**On finding a specified minimum direct gap among crystals of space group P-3m1**

The target is a minimum direct gap of 1.81 eV, with a tolerance of 0.08 eV, and the candidates are 11 crystals of space group P-3m1. Their minimum direct gap is calculated individually with r2SCAN+rVV10 in the unnamed plane-wave code. The mean nearest-neighbour distance of each candidate is known from earlier calculations and is listed in the following table.

| candidate | mean nearest-neighbour distance (Å) |
|---|---|
| YAl2N3 | 2.138 |
| ZrSnS4 | 2.569 |
| GeBi4Te7 | 3.058 |
| Hf3SnS8 | 2.549 |
| AlGaCu2O4 | 1.873 |
| Hf3TiS8 | 2.514 |
| Ti3SnPb2O9 | 2.117 |
| TiTl4SnF12 | 2.131 |
| Ba2CaTi3O9 | 2.127 |
| Sc2Ge2O5 | 2.191 |
| ScAlCu2O4 | 1.878 |

Within crystals of space group P-3m1, those with a larger mean nearest-neighbour distance have in earlier results mostly shown a smaller minimum direct gap. The next candidate is chosen with this in mind.

Starting with Ba2CaTi3O9, one obtains 2.40 eV.

The value lies above the target. Choosing a larger mean nearest-neighbour distance, the next candidate is Sc2Ge2O5 at 2.191 Å, giving 1.08 eV.

The result falls short of the target. The next candidate is therefore TiTl4SnF12, whose mean nearest-neighbour distance is smaller at 2.131 Å. Its result is 4.05 eV.

Too high a result calls for a larger mean nearest-neighbour distance. The candidate YAl2N3, at 2.138 Å, gives 1.78 eV.

This is the crystal that was looked for, and the search stops here.